The question here was which of the 12 crystals that contain zinc reaches an effective electron mass of 0.319 mₑ to within 0.007 mₑ. I used PBE in SIESTA and calculated the candidates one after the other. All structures were taken from an earlier relaxation with PBEsol. The following table shows the minimum direct gap of the candidates, as known from earlier calculations.

```json
[
  {"candidate": "Mg2ZnCd4Se7", "structure": "R3m", "minimum direct gap (eV)": 1.13},
  {"candidate": "Zn3Cd2SeS4", "structure": "R3m", "minimum direct gap (eV)": 1.58},
  {"candidate": "ZnGa4CdO8", "structure": "F-43m", "minimum direct gap (eV)": 2.12},
  {"candidate": "Mg2Zn3SeS4", "structure": "R3m", "minimum direct gap (eV)": 2.06},
  {"candidate": "Mg4ZnO5", "structure": "C2/m", "minimum direct gap (eV)": 3.96},
  {"candidate": "Mg2ZnCdO4", "structure": "P4mm", "minimum direct gap (eV)": 2.17},
  {"candidate": "Mg2Zn2Te3S", "structure": "Pm", "minimum direct gap (eV)": 0.84},
  {"candidate": "Zn4CdS5", "structure": "R3m", "minimum direct gap (eV)": 1.86},
  {"candidate": "ZnPdP4", "structure": "Pc", "minimum direct gap (eV)": 0.85},
  {"candidate": "Zn2Ga2CdO6", "structure": "R3m", "minimum direct gap (eV)": 0.32},
  {"candidate": "Zn3BeO4", "structure": "P3m1", "minimum direct gap (eV)": 1.49},
  {"candidate": "MgZnHgTe3", "structure": "P3m1", "minimum direct gap (eV)": 0.72}
]
```

For crystals that contain zinc, earlier results suggest that the effective electron mass is mostly larger when the minimum direct gap is larger. I used this rule to pick candidates. My first calculation was for ZnPdP4, with a result of 0.293 mₑ. Since the result was below the target, I moved to a larger minimum direct gap and tried Mg2ZnCd4Se7 (1.13 eV), which gave 0.112 mₑ. With Mg2ZnCd4Se7, the search moved away from the target instead of closer, so the minimum direct gap is not all that counts. I still went on with the search. Because the result was too low, I looked for a larger minimum direct gap and chose Mg2ZnCdO4 at 2.17 eV. I got 0.246 mₑ. This was too low, so I chose a crystal with a larger minimum direct gap next: Mg4ZnO5, whose minimum direct gap is 3.96 eV. It gave 0.317 mₑ. That meets the target of 0.319 mₑ within the tolerance, so this is the crystal I wanted, found after four runs.